### Screening films with (110) faces by ionisation energy

Among 12 films with (110) faces, we look for one with an ionisation energy of 6.2 eV within 0.1 eV. r2SCAN calculations in VASP handle one candidate after the other. From earlier calculations, the mean nearest-neighbour distance of every candidate is known:

| candidate | crystal structure | film | mean nearest-neighbour distance (Å) |
|---|---|---|---|
| PbTe(110) | rock salt | 13.7 Å | 3.0813 |
| Mg2C(110) | antifluorite | 11.5 Å | 2.2861 |
| MgO(110) | zinc blende | 11.4 Å | 1.9343 |
| Ba2YTaO6(110) | Fm-3m | 6.0 Å | 2.1110 |
| HfSiO4(110) | I4_1/amd | 4.6 Å | 1.7208 |
| InAs(110) | zinc blende | 12.9 Å | 2.6282 |
| AlSb(110) | zinc blende | 11.0 Å | 2.6604 |
| SnTe(110) | rock salt | 9.1 Å | 2.9720 |
| CuBr(110) | zinc blende | 4.0 Å | 2.3546 |
| SrS(110) | rock salt | 8.5 Å | 2.8936 |
| HgSe(110) | zinc blende | 8.7 Å | 2.5998 |
| LaVO4(110) | I4_1/amd | 5.3 Å | 1.8249 |

Among films with (110) faces, a larger mean nearest-neighbour distance mostly goes with a lower ionisation energy, according to earlier results. The search uses this to pick candidates.

We start with MgO(110), whose ionisation energy comes out as 5.7 eV.

Too low, so we choose HfSiO4(110), whose mean nearest-neighbour distance is smaller at 1.7208 Å. Its result is 8.2 eV.

From a straight line through the last two points, the target lies at a mean nearest-neighbour distance near 1.8916 Å. The nearest remaining crystal, LaVO4(110) at 1.8249 Å, returns 7.4 eV.

The search ends without a match. The results so far and the rule that guides the search indicate that the wanted crystal should have a mean nearest-neighbour distance between 1.8249 Å and 1.9343 Å, but no untried candidate falls in that range. The closest result is that of MgO(110), at 5.7 eV.